Among 8 crystals of space group Fm-3m, I searched for one with a maximum zone-centre phonon frequency without LO shift of 800.81 cm⁻¹, within 6.00 cm⁻¹. The calculations used MACE-MPA-0+D3(BJ) in MACE, one candidate per run. The bulk modulus of every candidate is already known from earlier calculations. I have listed them below.

| candidate | bulk modulus (GPa) |
|---|---|
| Sr2HfGeO6 | 174 |
| BaSrHf2O6 | 168 |
| Sr2LuFeO6 | 128 |
| Sr2YFeO6 | 125 |
| BaSrZr2O6 | 159 |
| RbLiTa2O6 | 190 |
| SrCaSn2O6 | 153 |
| BaSrTi2O6 | 181 |

Earlier results tell us something about crystals of space group Fm-3m. When the bulk modulus is higher, the maximum zone-centre phonon frequency without LO shift is mostly higher too. I relied on that.

The search began with RbLiTa2O6. That gives 923.48 cm⁻¹.

That is too high. So the next candidate has a lower bulk modulus: BaSrZr2O6, at 159 GPa. It gives 801.13 cm⁻¹.

So this is the crystal that meets 800.81 cm⁻¹.